Calculations with r2SCAN in GPAW are used to determine the pressure at which NbC (rock salt) attains a Fermi velocity of 8.644 ×10⁵ m/s, to within 0.007 ×10⁵ m/s. All structures had first been relaxed with PBEsol, and the present calculations were carried out on these relaxed structures. Runs are possible at no settings other than 0, 2, 4 and 6 GPa, so the question can be answered only to within the spacing of this set.

At 0 GPa, the starting point, the result is 8.594 ×10⁵ m/s. Since the first run used a boundary setting and fell short of the target, there was no choice about the direction in which to proceed. The following run, with 4 GPa, gave 8.684 ×10⁵ m/s.

Drawing a straight line through the last two points, one expects the target near 2.2 GPa. The run at 2 GPa, the nearest setting to this, yields 8.640 ×10⁵ m/s. The value is within the tolerance, so the search stops at this point.